The task: find the strain along [001] under uniaxial stress at which SnO2 (rutile) has a density of 6.88 g/cm³, to within 0.01 g/cm³. We compute with rigid-ion Morse in LAMMPS. Only -3, -1.5, 0, +1.5 and +3 % are available as settings for the runs.

A first run at 0 % returns 6.97 g/cm³.

The current result is too high. We use the fact that stretching a crystal usually lowers its density and choose +3 % as the next setting. This run gives 6.88 g/cm³. We accept this result, since it falls within the tolerance around the target 6.88 g/cm³. The search ends after two runs.